InAlN2 (R-3m): which shear strain between [1-100] and [0001] gives a mean nearest-neighbour distance of 2.109 Å, to within 0.001 Å? Calculations with PBEsol in Quantum ESPRESSO 7.5 should answer this. Possible settings for the runs: 0, +1.12, +2.25 and +3.38 % only.

The first calculation, at 0 %, comes out at 2.139 Å.

An end setting was used first and its value is too high. Only one side is left to search, and +1.12 % comes next, with 2.129 Å.

The last two runs, joined by a straight line, meet the target at roughly +3.4 %. Using +3.38 %, the nearest available, gives 2.110 Å.

Inside the tolerance, so search finished. Total: three runs.